## On the dependence of the volume per atom of BaSrHfTiO6 (Pmmm) on biaxial strain in the (001) plane

For BaSrHfTiO6 (Pmmm), we seek the biaxial strain in the (001) plane that brings the volume per atom to 13.122 Å³, allowing a deviation of 0.020 Å³. The values come from UPET calculations with PET-MAD-S 1.6+D3(BJ). Calculations are available at -0.5, 0, +0.5 and +1 % and at no other settings.

The first run, at 0 %, gives 13.176 Å³.

The value so far is too high. Since stretching a crystal usually gives it more volume, the next setting is −0.5 %, which gives 13.084 Å³. The neighbouring settings −0.5 % and 0 % bracket the target of 13.122 Å³, yet neither result lies within the tolerance. The closer of the two is −0.5 %, with 13.084 Å³. A straight line between the two results reaches the target at about −0.29 %.